We want to find the strain along [111] under uniaxial stress at which TiN (rock salt) has a Fermi velocity of 7.293 ×10⁵ m/s, within 0.010 ×10⁵ m/s. The runs are done with r2SCAN, using the unnamed code. We should keep in mind that runs can only be made at the following settings: 0, +0.8, +1.6 and +2.4 %.

Starting at 0 %, we find 7.320 ×10⁵ m/s. With the first run at one end of the range and its value too high, there is only one direction left to search. +0.8 % comes next and yields 7.261 ×10⁵ m/s. So the search stops short. The results for 0 % and +0.8 %, which are adjacent settings, bracket the target of 7.293 ×10⁵ m/s, but neither is close enough. Of the two, 0 % comes nearer, at 7.320 ×10⁵ m/s. Drawing a straight line between them, the target would be reached at about +0.37 %.